An electron affinity of 3.84 eV, within 0.09 eV, is sought among 11 single layers, calculating the candidates one by one with r2SCAN+D3(BJ) in GPAW. The geometries come from an earlier relaxation with PBE+D3(BJ).

Earlier calculations give the band gap of each candidate, as listed in the table below.

\begin{tabular}{lr}
\hline
candidate & band gap (eV) \\
\hline
InTe & 1.96 \\
InSe & 2.04 \\
ZnCl2 & 4.99 \\
Sb2Se3 & 0.83 \\
LiAuI4 & 0.99 \\
CdCl2 & 4.60 \\
P & 0.88 \\
CuAuO4F2 & 1.17 \\
InCuTe2 & 1.15 \\
Mg2ZnCl6 & 5.80 \\
InS & 2.29 \\
\hline
\end{tabular}

In single layers, as earlier results show, the electron affinity mostly falls as the band gap rises, being smaller where the band gap is larger, and the choice follows this.

For CuAuO4F2, the first candidate, the electron affinity comes out as 6.13 eV.

Since the result lies above the target, the next candidate should have a larger band gap. The choice is Mg2ZnCl6 (5.80 eV), giving 2.65 eV.

A straight line through the last two results puts the target at a band gap of about 4.22 eV. Of the crystals left, CdCl2 comes nearest, at 4.60 eV, and gives 3.79 eV.

The result meets the target of 3.84 eV within the tolerance, so this is the crystal sought.